### Finding a wanted maximum zone-centre phonon frequency without LO shift among crystals that contain magnesium

My question here is which of 12 crystals that contain magnesium reaches a maximum zone-centre phonon frequency without LO shift of 206 cm⁻¹, with a tolerance of 30 cm⁻¹. I answered it by calculating candidates one after another with PBE in VASP 6.6.1.

For each candidate I already have the mean nearest-neighbour distance from previous calculations, which the following table lists.

| candidate | structure | mean nearest-neighbour distance (Å) |
|---|---|---|
| MgZnS2 | P3m1 | 2.386 |
| MgPbS2 | R3m | 2.567 |
| Ba2MgTeO6 | Fm-3m | 2.169 |
| MgCd2O3 | P-3m1 | 2.276 |
| Li2MgIn | Heusler | 2.907 |
| MgHgTeSe | P3m1 | 2.719 |
| Mg2ZrHfO6 | P4/mmm | 2.205 |
| BaMg2As2 | P-3m1 | 2.852 |
| MgAg | CsCl type | 2.887 |
| Mg2PBr | P3m1 | 2.585 |
| MgO | zinc blende | 1.995 |
| CaMgC4 | Cm | 1.631 |

My choice is guided by earlier results for crystals that contain magnesium, in which those with a larger mean nearest-neighbour distance mostly show a lower maximum zone-centre phonon frequency without LO shift. The first candidate is Ba2MgTeO6, with a maximum zone-centre phonon frequency without LO shift of 683 cm⁻¹. This is too high, so I turned to a crystal with a larger mean nearest-neighbour distance: MgPbS2, whose mean nearest-neighbour distance is 2.567 Å. It gives 313 cm⁻¹. From the last two results, a linear estimate gives a mean nearest-neighbour distance of about 2.682 Å for the target. The candidate left with the closest mean nearest-neighbour distance is MgHgTeSe (2.719 Å), and it gives 233 cm⁻¹. This crystal is the one sought, and three runs were enough to find it.